Controlling the product of resistivity and mean free path of TiAl (P4/mmm) by pressure

Calculations with PBEsol in GPAW 26.7.0 serve to find the pressure that brings the product of resistivity and mean free path of TiAl (P4/mmm) to 8.53 ×10⁻¹⁶ Ω m², to within 0.02 ×10⁻¹⁶ Ω m². Calculations are available only at 0, 2, 4, 6 and 8 GPa, so the answer must be chosen from these settings.

A first calculation at 0 GPa yields 8.67 ×10⁻¹⁶ Ω m². The opening run, at the outermost setting, returned a value that is too high. The remaining candidates all lie on one side of it, so 4 GPa follows, with a result of 8.39 ×10⁻¹⁶ Ω m². From a linear estimate based on the last two runs, the target should lie near 2.0 GPa. The run at 2 GPa, the nearest available setting, gives 8.53 ×10⁻¹⁶ Ω m². This meets the target of 8.53 ×10⁻¹⁶ Ω m² within the tolerance, and no further runs are needed.